The task was to find, among 13 crystals that contain tin, one whose transverse speed of sound was 2.49 km/s within 0.10 km/s. Candidates were calculated one at a time with PET-OMat-S in UPET.

Values of mean nearest-neighbour distance for all candidates were already available from earlier calculations:

```
candidate     structure  mean nearest-neighbour distance (Å)
V3Co3Si2GeSn         Pm                                2.350
CoSnF6            Fm-3m                                2.003
CoPdSn2           P-3m1                                2.636
TiMnCo4Sn2       P4/mmm                                2.618
Si8Ge2SnC            Cm                                2.252
HfTiNi2Sn2       Pmn2_1                                2.576
CuRh2Sn         Heusler                                2.690
Sn3Se2S            Immm                                2.966
Cs4Sn3PbI12          Pm                                3.328
Si5Ge6Sn             Pm                                2.435
Sn2Pb3Se3S2          Cm                                2.893
Si5SnN8              Pm                                1.760
GeSn          NiAs type                                2.940
```

Earlier results for crystals that contain tin showed that those with a larger mean nearest-neighbour distance mostly had a lower transverse speed of sound, and this guided the choice.

For the first candidate, TiMnCo4Sn2, the transverse speed of sound came out as 2.97 km/s. This was too high, so the next candidate had a larger mean nearest-neighbour distance: Sn2Pb3Se3S2, at 2.893 Å. It gave 1.52 km/s. The linear estimate pointed to a mean nearest-neighbour distance of about 2.709 Å. Among the remaining candidates, CuRh2Sn was nearest with 2.690 Å, and it gave 2.46 km/s. That matched the target of 2.49 km/s, so the search stopped after three runs.